Of 14 crystals of space group Cm that contain oxygen, one is sought whose density comes to 8.239 g/cm³, within 0.100 g/cm³. Each candidate is calculated in turn with PBE in VASP.

For each candidate, the mean atomic mass is already available:

```
candidate     mean atomic mass (u)
Rb6AlInO6                     53.6
Rb6AlGaO6                     50.4
AlBi3O6                       75.0
Al3BiO6                       38.6
Zn5CuO6                       40.5
Zn4B3SbO10                    32.0
MgZnAl4O8                     23.3
ZnSn2PbO6                     60.6
Mg3ZnCdO5                     33.1
MgZnCdO3                      41.7
Mg2ZnCd3O6                    45.6
Mg2Zn2SiGeO8                  29.1
Ca2Ir2SO5                     57.7
Rb6AlTlO6                     60.0
```

The search is guided by a trend seen in earlier results for crystals of space group Cm that contain oxygen: where the mean atomic mass is higher, the density is mostly higher as well. Starting with Rb6AlInO6, the result is 4.071 g/cm³. To raise the result, a crystal with a higher mean atomic mass is taken: ZnSn2PbO6 (60.6 u). Its result is 5.952 g/cm³. The last two results, joined by a straight line, call for a mean atomic mass near 69.1 u. Among those left, AlBi3O6 (75.0 u) is closest. It gives 8.275 g/cm³. Its result meets the target of 8.239 g/cm³ within the tolerance, and the search among the crystals ends.